Defect formation energy across point defects in crystals that contain selenium: searching for a target value

We have 12 point defects in crystals that contain selenium and want the one whose defect formation energy is 1.090 eV, give or take 0.100 eV. Each candidate is calculated separately with PBEsol in VASP.

Here are the maximum shifts of a host atom of the candidates, taken from calculations done before:

| candidate | crystal structure | defect | max. shift of a host atom (Å) |
|---|---|---|---|
| Be4TeSe3 | P-43m | Be interstitial, cell of 33 atoms | 1.1 |
| Zn3Te2Se | P3m1 | Zn vacancy (site 4 of 6), cell of 35 atoms | 0.3 |
| Cd3SeS2 | Imm2 | Cd vacancy (next to 2 S and 2 Se), cell of 29 atoms | 0.9 |
| Sb2TeSe2 | – | Sb-on-Se antisite, sheet, cell of 35 atoms | 0.1 |
| Cs2Se | Pnma | Cs vacancy (3-fold site), cell of 23 atoms | 0.4 |
| Pb2TeSe | P4mm | Se vacancy, cell of 31 atoms | 0.6 |
| Cd3Se2S | P3m1 | Se vacancy (site 4 of 4), cell of 35 atoms | 0.6 |
| Mg6Te2SeS3 | Pmm2 | Mg vacancy (site 5 of 6), cell of 23 atoms | 0.3 |
| Cd4SeS3 | P3m1 | Se-on-S antisite (site 2 of 3), cell of 32 atoms | 0.1 |
| Zn4CdTe4Se | R3m | Te vacancy (site 3 of 4), cell of 29 atoms | 0.9 |
| MgZnCd4Se6 | Cm | Se vacancy (site 5 of 6), cell of 35 atoms | 0.7 |
| Pb3SeS2 | P-3m1 | Se vacancy, cell of 35 atoms | 0.1 |

Looking at earlier results for point defects in crystals that contain selenium, the ones with a larger maximum shift of a host atom mostly show a higher defect formation energy, so the maximum shift of a host atom serves as a guide in the choice.

1. First up is the Be interstitial in Be4TeSe3, with a defect formation energy of 3.689 eV.
2. The result is above the target, so I moved to a crystal with a smaller maximum shift of a host atom, namely the Cs vacancy in Cs2Se (0.4 Å). That gives 2.376 eV.
3. We are above the target, so I chose the Sb-on-Se antisite in Sb2TeSe2, which has a smaller maximum shift of a host atom (0.1 Å). The calculation gives 1.068 eV.

So this crystal is the one, found after three runs.